### MoP (WC type): finding the biaxial strain in the (0001) plane that gives the wanted mean nearest-neighbour distance

Here we look for a biaxial strain in the (0001) plane that brings the mean nearest-neighbour distance of MoP (WC type) to 2.429 Å. The tolerance is 0.001 Å. The runs use PBEsol in GPAW 26.7.0. Keep the available settings in mind. They are -1.5, -1, -0.5 and 0 %, and nothing in between.

First run: at 0 %, we get 2.440 Å.

With the value too high, we look to what we know: stretching a crystal usually moves its atoms apart. This points to −0.5 %, which gives 2.436 Å.

A straight line through the last two runs reaches the target at about −1.38 %. The nearest available setting is −1.5 %. It gives 2.429 Å.

The search ends here, after three runs, since this result meets the target within the tolerance.